This section describes a search among 15 crystals that contain hafnium for one whose density equals 9.5 g/cm³, within 0.2 g/cm³. Each candidate is calculated individually with PBEsol in VASP. Each candidate is listed below together with its mean atomic mass, which is already known.

| candidate | structure | mean atomic mass (u) |
|---|---|---|
| CaHfAl2O6 | R32 | 36.9 |
| HfIn2N3 | Immm | 75.0 |
| SrCaHfTaO6 | I-4 | 58.3 |
| HfTi6TaSi8 | Pmm2 | 54.5 |
| ZrHf7Si8 | Pmmm | 97.8 |
| ZrHfTiSiO8 | P2 | 39.5 |
| Hf3NbB8 | P6/mmm | 59.6 |
| Hf4AlGa3 | Pmmm | 118.8 |
| Hf4Ni4GeSn3 | P-43m | 114.8 |
| HfIn2Cu2SnO8 | Imm2 | 55.9 |
| HfNb3N4 | Imm2 | 64.2 |
| Hf2ZnCdO6 | R3 | 63.1 |
| HfTi4VN6 | P3m1 | 42.1 |
| Hf3TiO8 | P2/m | 59.3 |
| BaSrZrHfO6 | P4/mmm | 59.1 |

Earlier results for crystals that contain hafnium show that those with a higher mean atomic mass mostly have a higher density. This relation is used to guide the choice of candidates.

For Hf2ZnCdO6, the first crystal considered, the calculation gives 8.6 g/cm³. The value lies below the target. The search therefore moves to HfIn2N3, whose mean atomic mass of 75.0 u is higher, and obtains 9.6 g/cm³. This crystal is therefore the one sought, and the search ends after two runs.